It is to be determined at which pressure the density of BaO (rock salt) reaches 6.13 g/cm³, within 0.02 g/cm³. This is answered by calculations with PET-MAD-S 1.6+D3(BJ) in UPET. Runs are possible at the following settings only: 0, 1, 2 and 4 GPa.

Starting at 0 GPa, the first result is 6.06 g/cm³. The value obtained so far is too low. Since pressure raises the density, the next run is made with 1 GPa, which gives 6.13 g/cm³. This is within the tolerance around the target of 6.13 g/cm³, and the search is ended after two runs.